The uniaxial strain along x is sought at which BN (P6_3/mmc) has a volume per atom of 9.05 Å³, to within 0.01 Å³. The volume per atom is calculated with PBE+D3(BJ) using the unnamed code. Runs can be performed at 0, +0.6, +1.2, +1.8, +2.4 and +3 %, and at no other setting.

Run 1 is made at 0 % and gives 8.99 Å³.

It is known that stretching a crystal usually gives it more volume. As the value was too low, the search moved to +1.2 %, and the result was 9.10 Å³.

A straight line through the last two runs reaches the target at about +0.65 %. The nearest available setting is +0.6 %, which gives 9.05 Å³.

This meets the target within the tolerance. In total, three runs were needed.